The question is which of 15 crystals that contain lutetium reaches a transverse speed of sound of 2.993 km/s, with a tolerance of 0.080 km/s. r2SCAN calculations in the unnamed code test one candidate at a time. Earlier calculations supply the volume per atom for all candidates, which are listed here.

| candidate | volume per atom (Å³) |
|---|---|
| Lu3PbS4 (Pm-3m) | 21.108 |
| LuH2 (fluorite) | 10.372 |
| LuS (rock salt) | 19.255 |
| LuAl3O6 (R3) | 9.512 |
| LuGaO3 (P6_3cm) | 11.804 |
| LuAg (CsCl type) | 22.132 |
| LuB2C2 (P4/mbm) | 9.688 |
| LuAuSn (half-Heusler) | 23.986 |
| Lu3GaO6 (R-3) | 12.754 |
| LuGa3 (Cu3Au type) | 18.064 |
| LuYCu2 (Heusler) | 19.906 |
| LuNi2 (cubic Laves) | 14.310 |
| Lu2MgHfO6 (R3) | 12.415 |
| LuNbO4 (P2/c) | 11.779 |
| Lu2Se3 (Immm) | 27.341 |

Among crystals that contain lutetium, a larger volume per atom mostly goes with a lower transverse speed of sound, according to earlier results. The choice of candidate follows this.

The first calculation, for LuAl3O6, gives 4.306 km/s. That is too high, so a crystal with a larger volume per atom comes next: LuYCu2, with 19.906 Å³. It gives 2.201 km/s. By a straight line through the last two results, the target lies at a volume per atom of roughly 15.995 Å³. Next is LuNi2 (14.310 Å³), with a result of 2.293 km/s. That lies below the target. Choosing a smaller volume per atom leads to LuB2C2, at 9.688 Å³, which gives 4.149 km/s. A straight line through the last two results puts the target at a volume per atom of about 12.567 Å³. Of those left, Lu2MgHfO6 comes nearest (12.415 Å³), and it gives 2.980 km/s. It is therefore the crystal that was sought, and no further candidates need checking.